The aim is to find the biaxial strain in the (001) plane that brings the volume per atom of MnS (I-4m2) to 20.492 Å³, to within 0.020 Å³. Calculations use PBE in VASP 6.6.1. We can run at -2.25, -1.5, -0.75 and 0 % only.

First, at 0 %: 20.578 Å³. It is known that stretching a crystal usually gives it more volume. As the current value is too high, the search moves to -0.75 % and obtains 20.483 Å³.

That is close enough to the target of 20.492 Å³, and the search stops here. An interpolation between runs gives about -0.679 % for exactly 20.492 Å³.